### Search over pressure for a target density of NaAu2 (cubic Laves)

The aim is to find the pressure at which NaAu2 (cubic Laves) has a density of 12.349 g/cm³ to within 0.050 g/cm³. Each run is a PBEsol calculation in GPAW 26.7.0. Calculations are available only at 0, 2.5, 5, 7.5 and 10 GPa.

A first calculation at 0 GPa returns 11.491 g/cm³. The current value is too low. It is known that pressure raises the density. Accordingly, 2.5 GPa comes next and yields 11.801 g/cm³.

A straight line through the last two runs reaches the target at about 6.9 GPa. The nearest available setting is 7.5 GPa, which gives 12.334 g/cm³. This is within the tolerance, so the search ends after three runs.